**Locating the share of Zr replaced by Hf at which ZrAl3 (I4/mmm) reaches a set mean nearest-neighbour distance**

Find the share of Zr replaced by Hf for which the mean nearest-neighbour distance of ZrAl3 (I4/mmm) is 2.8296 Å, to within 0.0009 Å. The mean nearest-neighbour distance comes from r2SCAN calculations in VASP. The available settings are 0, 25, 50, 75 and 100 %. There are no runs at any other setting.

Starting point: 75 %, which gives 2.8114 Å.

50 % next, since the result is too low and a single run shows no direction. It gives 2.8165 Å.

The last step helped but fell short, so 25 % next. It gives 2.8207 Å.

That moved toward the target without reaching it. The next run, further on at 0 %, gives 2.8295 Å.

Inside the tolerance. The search finishes after four runs.